Target: an in-plane stress of −7.6 GPa for Ta4Al11Ni (C222), within 0.7 GPa. Variable: biaxial strain in the (001) plane. Method: LDA in VASP. Runs can be made only at -2, -1, +1 and +2 %. Settings in between cannot be run.

The search begins at +1 %, with a result of 3.5 GPa. Because more stretching needs more tensile stress and the current value is too high, the next setting to try is −1 %. This yields −3.9 GPa. By a linear estimate the target lies near −2.0 %. The nearest setting available is −2 %. Result: −8.1 GPa. The tolerance is met. The search stops here.

The following table gives each run in the order it was made.

\begin{tabular}{lr}
\hline
strain (\%) & in-plane stress (GPa) \\
\hline
1 & 3.5 \\
-1 & -3.9 \\
-2 & -8.1 \\
\hline
\end{tabular}